## Screening crystals that contain fluorine by density

Among 8 crystals that contain fluorine, we search for a density of 4.8 g/cm³, with a tolerance of 0.1 g/cm³. The density is calculated for one candidate after another, with PBEsol in VASP. We already know the mean atomic mass for all candidates. The table shows these values.

```
candidate  structure  mean atomic mass (u)
Cs2InBiF6      Fm-3m                    70
CaHF          P4/nmm                    20
Ca4OF6      P4_2/nmc                    26
InF3           Fm-3m                    43
Cu2ClF        P4/mmm                    45
SrF2           P-62m                    42
CsTlF2        P4/mmm                    94
Na2ScInF6      Fm-3m                    32
```

Among crystals that contain fluorine, a higher mean atomic mass mostly goes with a higher density. This is known from earlier results. It guided my choice.

First we calculate Na2ScInF6. It gives 3.0 g/cm³.

The result is below the target. The next candidate should have a higher mean atomic mass. We choose Cu2ClF, at 45 u. It gives 5.6 g/cm³.

Fitting a straight line to the last two results, we expect the target at a mean atomic mass of about 41 u. The best match left is SrF2, with 42 u. This gives 4.8 g/cm³.

It meets the target within the tolerance. The search needed three runs to find this crystal.